## Determination of the strain along [11-20] under uniaxial stress at which HfVSe3S (P3m1) attains a specified density

At what strain along [11-20] under uniaxial stress does the density of HfVSe3S (P3m1) reach 6.646 g/cm³, within 0.007 g/cm³? Calculations with PBE+D3(BJ) in VASP 6.6.1 are used to answer this. Runs can be performed only at -2, -1, 0, +1 and +2 %.

The first calculation, at 0 %, yields 6.572 g/cm³. Given that stretching a crystal usually lowers its density, a value that is too low points towards −1 %. The run at that setting gives 6.611 g/cm³.

A straight line through the last two runs reaches the target at about −1.9 %. The nearest available setting, −2 %, gives 6.648 g/cm³. That result lies within the tolerance, and the search is complete.